Among 12 point defects in crystals that contain zinc, one with a defect formation energy of 1.42 eV within 0.20 eV is sought. Candidates are calculated one after the other with r2SCAN+D3(BJ) using the unnamed plane-wave code.

For each candidate, the maximum shift of a host atom has been determined in previous calculations, as summarised in the table below.

```
candidate    crystal structure                                                                                    defect  max. shift of a host atom (Å)
Zn7CdS8                   P3m1                                                 S vacancy (site 8 of 8), cell of 47 atoms                           0.85
Mg2Zn3TeSe4                R3m                                         Te-on-Se antisite (site 4 of 4), cell of 40 atoms                           0.15
Zn3CdHg3Te7                R3m                                         Hg-on-Zn antisite (site 3 of 3), cell of 42 atoms                           0.15
ZnHg2Te3                    C2  Zn-on-Te antisite (4-fold site), −2% biaxial strain in the (100) plane, cell of 24 atoms                           0.26
Zn2SiGeAs4                 I-4                                                       Si-on-Ge antisite, cell of 40 atoms                           0.06
Zn4CdTeSe4                 R3m                                                         Li interstitial, cell of 31 atoms                           0.22
ZnCuO2                    P3m1                                         Zn-on-Cu antisite (site 3 of 3), cell of 48 atoms                           0.06
MgZnCd2S4                 P3m1                                       S vacancy (next to 3 Cd and 1 Zn), cell of 31 atoms                           0.50
Zn2SeS                    P3m1                                                               S vacancy, cell of 35 atoms                           0.76
Zn4SeS3                   Amm2                                                              Se vacancy, cell of 47 atoms                           0.69
Zn3CdO4                   P3m1                                         Zn-on-Cd antisite (site 2 of 2), cell of 48 atoms                           0.24
MgZnO2                    P3m1                      Mg vacancy, +2% biaxial strain in the (0001) plane, cell of 35 atoms                           0.46
```

In selecting candidates, use is made of the observation, based on earlier results for point defects in crystals that contain zinc, that a larger maximum shift of a host atom is mostly associated with a higher defect formation energy.

The calculation for the S vacancy in Zn2SeS, taken first, gives 4.37 eV.

Since the result exceeds the target, the next candidate is chosen with a smaller maximum shift of a host atom. This is the S vacancy in MgZnCd2S4, with a maximum shift of a host atom of 0.50 Å, and its calculation yields 3.02 eV.

A linear estimate from the last two results puts the target near a maximum shift of a host atom of 0.19 Å. The closest remaining candidate is the Li interstitial in Zn4CdTeSe4 (0.22 Å), which yields 0.18 eV.

A straight line through the last two results places the target at a maximum shift of a host atom of about 0.34 Å. Of the remaining candidates, the Zn-on-Te antisite in ZnHg2Te3 comes nearest, with 0.26 Å, and it gives 1.51 eV.

The result matches the target of 1.42 eV within the tolerance, so this crystal is identified as the one sought.